**Searching crystals that contain antimony for a chosen mean nearest-neighbour distance**

Which of 11 crystals that contain antimony has a mean nearest-neighbour distance of 2.79 Å, within 0.04 Å? We calculate the mean nearest-neighbour distance with PBE in CP2K, one candidate at a time.

The following table shows the known mean atomic mass of each candidate.

| candidate | mean atomic mass (u) |
|---|---|
| Au2SbAsO8 (C2) | 60 |
| GaSbP2 (P-4m2) | 63 |
| YGaSb2 (P3m1) | 101 |
| AlGa5Sb3As3 (P3m1) | 80 |
| BiSbO4 (C2/c) | 66 |
| SnSb (rock salt) | 120 |
| GaInSbP (Pmm2) | 84 |
| AlGa3Sb2As2 (R3m) | 79 |
| Y2BiSb (P4/mmm) | 127 |
| Ga2B2Sb3P (R3m) | 70 |
| GaIn5Sb6 (Cm) | 115 |

The choice of candidate is guided by earlier results for crystals that contain antimony, in which a higher mean atomic mass mostly came with a larger mean nearest-neighbour distance.

The first candidate is AlGa3Sb2As2, with a mean nearest-neighbour distance of 2.56 Å. Since the result is below the target, we look for a higher mean atomic mass. YGaSb2, at 101 u, gives 2.80 Å. This result meets the tolerance, so this crystal is the one we wanted.